A bulk modulus of 214.3 GPa, within 9.0 GPa, is wanted from one of 14 crystals of the CsCl type. Calculations with WC in SIESTA test the candidates one after another.

Each candidate's volume per atom, taken from earlier calculations:

```
candidate  volume per atom (Å³)
FeRh                       13.2
ScRu                       16.0
VMn                        11.5
LuAg                       21.4
TiAg                       17.0
HfRu                       16.6
FeSi                       10.3
MgZr                       21.3
NbW                        16.6
CaTl                       28.4
CsBr                       37.6
LiPd                       12.8
TaNb                       17.7
ZrRh                       17.4
```

Earlier results on crystals of the CsCl type show volume per atom and bulk modulus moving in opposite directions in most cases. So a larger volume per atom points to a lower bulk modulus.

The first calculation, for ZrRh, gives a bulk modulus of 181.9 GPa.

This lies below the target. We move to a smaller volume per atom and pick ScRu (16.0 Å³). It gives 160.2 GPa.

With ScRu, the value moved away from the target. So the volume per atom does not settle the result by itself. We keep searching. Since the value is too low, the next candidate has a smaller volume per atom. That is VMn, with 11.5 Å³. Its result is 271.6 GPa.

With a straight line through the last two results, we expect the target near a volume per atom of 13.8 Å³. We take FeRh (13.2 Å³) and get 221.6 GPa.

So this crystal is the one. The search took four runs.